Which biaxial strain in the (001) plane brings Sr2HfRuO6 (P4/mbm) to the wanted volume per atom?

At which biaxial strain in the (001) plane does the volume per atom of Sr2HfRuO6 (P4/mbm) come to 12.87 Å³, within 0.04 Å³? We run r2SCAN calculations in VASP to find out. We restrict the search to -2, -1, 0, +1 and +2 %, since the setup allows runs at these settings only.

The first result is 12.75 Å³, at 0 %.

The current value is too low, and stretching a crystal usually gives it more volume. The next run therefore uses +2 % and returns 13.12 Å³.

By a linear estimate, the target lies at about +0.6 %. The run at +1 %, the nearest available setting, gives 12.94 Å³.

Between 0 % and +1 %, which sit next to each other among the available settings, the result crosses 12.87 Å³ without either run landing within the tolerance. The search reports +1 % as the closest, at 12.94 Å³. Linear interpolation gives about +0.6 %.